The task is to find, among 13 crystals that contain nitrogen, one with an effective electron mass of 0.82 mₑ ± 0.02 mₑ. The candidates are calculated one after another with LDA in SIESTA. All calculations used structures previously relaxed with rev-vdW-DF2. Earlier calculations have already determined the band gap of each candidate. These values are listed here.

| candidate | structure | band gap (eV) |
|---|---|---|
| InB5N6 | Cm | 2.34 |
| AlB3SbN3 | Imm2 | 0.63 |
| ScB7N8 | Cmm2 | 1.54 |
| AlGaB2N4 | Pmm2 | 2.36 |
| Al2PN | P-6m2 | 0.36 |
| AlB3PN3 | Imm2 | 1.04 |
| GaB5P3N3 | P-6m2 | 0.59 |
| AlB5P2N4 | P3m1 | 0.73 |
| AlB3AsN3 | Imm2 | 0.97 |
| AlB5P3N3 | P-6m2 | 0.55 |
| BN | P-6m2 | 4.17 |
| B2SbN3 | C2/m | 0.57 |
| B5SbN6 | Cm | 2.76 |

Among crystals that contain nitrogen, earlier results show a common trend: the larger the band gap, the larger the effective electron mass, in most cases. This trend directs the search.

The search begins with AlB3PN3, and the result is 0.54 mₑ.

This is too low, so a crystal with a larger band gap is taken next: AlGaB2N4, with 2.36 eV. It gives 0.50 mₑ.

The rule of thumb fails for AlGaB2N4, whose result moved away from the target. The band gap is a guide, not a complete description, and further candidates are needed. A candidate with a larger band gap should bring the value up. The next one is BN, whose band gap is 4.17 eV, and it gives 0.84 mₑ.

Its result lies within the tolerance, so this is the crystal that was looked for.